# Search over share of Ta replaced by Nb for a target lattice parameter c in Ta2O5 (Pbam)

The aim is to find the share of Ta replaced by Nb for which Ta2O5 (Pbam) has a lattice parameter c of 3.579 Å, with a tolerance of 0.001 Å. Each run is a calculation with PBE in Quantum ESPRESSO. Keep in mind that runs exist for 0, 25, 50, 75 and 100 % only.

The first run, at 50 %, gives 3.591 Å. The result is above the target. A single run does not tell us the direction, so a second one follows at 0 %, giving 3.605 Å. A linear estimate from the last two runs puts the target near 93 %. We use the closest available setting, 100 %, and get 3.579 Å. That is close enough to the target of 3.579 Å, and the search ends after three runs.

For reference, all of these runs are collected in the following table, in the order they were carried out.

| share replaced (%) | c (Å) |
|---|---|
| 50 | 3.591 |
| 0 | 3.605 |
| 100 | 3.579 |